We calculate the volume per atom of 10 crystals of space group Pm-3m that contain fluorine with PET-OMAD-S in UPET 0.3.1, one candidate at a time, until one comes within 1.000 Å³ of 43.638 Å³.

We already have the mean atomic mass of all candidates. Here it is:

| candidate | mean atomic mass (u) |
|---|---|
| Na4IF3 | 34.5 |
| NaLi3F4 | 15.0 |
| Mg3NF3 | 20.6 |
| Cs4ClF3 | 78.0 |
| Ba3PbF8 | 64.3 |
| RbK3F4 | 34.8 |
| Rb4Cl3F | 58.4 |
| Ba3SrF8 | 54.3 |
| Rb4I3F | 92.7 |
| K4I3F | 69.5 |

Earlier results for crystals of space group Pm-3m that contain fluorine show that those with a higher mean atomic mass mostly have a larger volume per atom. This guides which candidate to try next.

We start with K4I3F, which gives 38.977 Å³. Since we fell short, the next choice is Cs4ClF3, with a higher mean atomic mass of 78.0 u. Its result is 31.162 Å³. With Cs4ClF3, the result moved away from the target. The mean atomic mass is a useful guide here, but not a complete one. Since we fell short, the next choice is Rb4I3F, with a higher mean atomic mass of 92.7 u. Its result is 44.241 Å³. That matches 43.638 Å³ within the tolerance, so this crystal is the one, found after three runs.